## Selection from crystals that contain arsenic by shear modulus

The shear modulus is calculated with GFN1-xTB in tblite for one candidate at a time, until one of 10 crystals that contain arsenic gives 21.36 GPa within 0.50 GPa.

Earlier calculations give the following values of volume per atom for the candidates.

\begin{tabular}{lrr}
\hline
candidate & structure & volume per atom (Å³) \\
\hline
In5AsP3N & Imm2 & 24.72 \\
Al2Ga4SbAs5 & P3m1 & 24.06 \\
AlGa2AsP2 & I-4m2 & 22.45 \\
Al3Ga4As6P & I-4m2 & 22.87 \\
Al4Ga3As3P4 & R3m & 22.05 \\
AlGa2In3As3P3 & Cm & 24.10 \\
Al3As2P & Cmc2\_1 & 21.49 \\
AlGa4As4P & Cm & 23.20 \\
Al3Ga4As7 & P1 & 22.98 \\
Al3Ga2InAs3P3 & P1 & 22.65 \\
\hline
\end{tabular}

Earlier results for crystals that contain arsenic show that those with a larger volume per atom mostly have a lower shear modulus. This is used to guide the choice of candidates. The first candidate is Al3As2P, with a shear modulus of 31.71 GPa. Too high. A larger volume per atom is chosen next, that of AlGa4As4P (23.20 Å³), which yields 29.95 GPa. This is too high, so a crystal with a larger volume per atom is taken next: In5AsP3N, with 24.72 Å³. It gives 21.21 GPa. The crystal sought is thus identified after three runs.